At which share of La replaced by Y does LaSe (rock salt) have a volume per atom of 26.6 Å³, to within 0.3 Å³? Calculations with PET-OMAD-S in UPET are used to answer this. For now, the runs are limited to the settings 0, 33.3, 66.7 and 100 %.

The first run, at 0 %, gives 27.3 Å³. Starting from an end setting gave a result that is too high. The search therefore proceeds in the one direction left open, to 66.7 %, where the result is 24.4 Å³. With the target between the values at 0 % and 66.7 %, a run at 33.3 % follows, giving 25.7 Å³. Neither 0 % nor 33.3 % is close enough, although these neighbouring settings give results on either side of 26.6 Å³. Of the two, 0 % is closer, at 27.3 Å³. A linear estimate between them reaches the target at roughly 15 %.